Biaxial strain in the (0001) plane required for a target minimum direct gap in AlSb (wurtzite)

At which biaxial strain in the (0001) plane does the minimum direct gap of AlSb (wurtzite) come to 1.07 eV, within 0.02 eV? Calculations with PBE+D3 in ABINIT 10.8.3 answer this. The calculations were performed on crystal structures previously relaxed with LDA. Calculations can be run only at the following settings: 0, +0.75, +1.5 and +2.25 %.

The search begins at +0.75 %. The result is 0.95 eV. The result is too low. To see which way to move, a second run is made at 0 %, giving 1.06 eV. With this result inside the tolerance, the search for 1.07 eV is complete after two runs.